# V (bcc): adjusting the pressure to match a given mean nearest-neighbour distance

We want the pressure that brings the mean nearest-neighbour distance of V (bcc) to 2.60 Å, with a tolerance of 0.01 Å. To find it, we run calculations with EAM in LAMMPS at several settings. The available settings are limited to 0, 5, 10 and 20 GPa.

The first run, at 0 GPa, gives 2.62 Å.

The value so far is too high. Since pressure usually brings the atoms closer together, the next setting should be 10 GPa. It gives 2.58 Å.

The last two runs define a straight line that meets the target at around 5.0 GPa. At 5 GPa, the closest setting, we get 2.60 Å.

The result falls within the tolerance, so the search is finished after three runs.